How to screen crystals of space group P3_221 for a target volume per atom

In this example, the question is which of 12 crystals of space group P3_221 has a volume per atom of 23.4 Å³, within 0.8 Å³. We calculate the volume per atom for one candidate at a time, using PBE in VASP 6.6.1. Before starting, here is the mean atomic mass of each candidate, which is already known.

| candidate | mean atomic mass (u) |
|---|---|
| SiC | 20.0 |
| Ge | 72.6 |
| Sb | 121.8 |
| CoO | 37.5 |
| V | 50.9 |
| B | 10.8 |
| In | 114.8 |
| C | 12.0 |
| SrMo | 91.8 |
| LiCl | 21.2 |
| ZnS | 48.7 |
| Hg | 200.6 |

Earlier results for crystals of space group P3_221 show that those with a higher mean atomic mass mostly have a larger volume per atom. We can use this to guide the choice. To start, we calculate LiCl and obtain 20.3 Å³. Because the result is too low, we choose CoO, whose mean atomic mass of 37.5 u is higher. Its result is 9.5 Å³. Contrary to expectation, CoO moved the result away from the target. The mean atomic mass alone does not decide the outcome, and the search goes on. Because the result is too low, we choose Sb, whose mean atomic mass of 121.8 u is higher. Its result is 30.1 Å³. A straight line through the last two results puts the target at a mean atomic mass of about 94.4 u. Among the crystals left, SrMo comes nearest (91.8 u), and it gives 25.8 Å³. From the last two results, a linear estimate points to a mean atomic mass of roughly 75.1 u. We try Ge, whose mean atomic mass of 72.6 u is nearest, and obtain 23.4 Å³. This crystal matches the target, which ends the search after five runs.